The minimum direct gap of GaN (wurtzite) is to be brought to 2.985 eV, within 0.040 eV, by adjusting the biaxial strain in the (11-20) plane. Each setting is calculated with HSE06@PBE using GPAW. Before these calculations, the crystal structures were relaxed with PBEsol. Calculations are available only at the following settings: 0, +1.2, +2.4 and +3.6 %.

Starting at +3.6 %, the result is 2.485 eV. With the first value too low at an end of the available range, all remaining settings lie on one side of it. Next comes +2.4 %, at which the result is 2.734 eV.

Drawing a straight line through the last two results gives about +1.2 % for the target. The run is made at +1.2 %, the nearest available setting, and yields 2.978 eV. The result agrees with the target of 2.985 eV within the tolerance, so the search stops here.